**Finding the biaxial strain in the (100) plane that gives AlGaAsP (Pmm2) its wanted band gap**

We ask at which biaxial strain in the (100) plane the band gap of AlGaAsP (Pmm2) reaches 0.994 eV, within 0.010 eV, and answer this with calculations using PBEsol in VASP. Only the settings 0, +0.75, +1.5 and +2.25 % enter the calculations, so the answer must come from among them.

We begin at 0 % and obtain 1.123 eV.

With the first run at the edge of the range and its value too high, every remaining candidate lies on one side. The search turns to +1.5 % and obtains 0.996 eV. This is within the tolerance of the target value, so the search ends.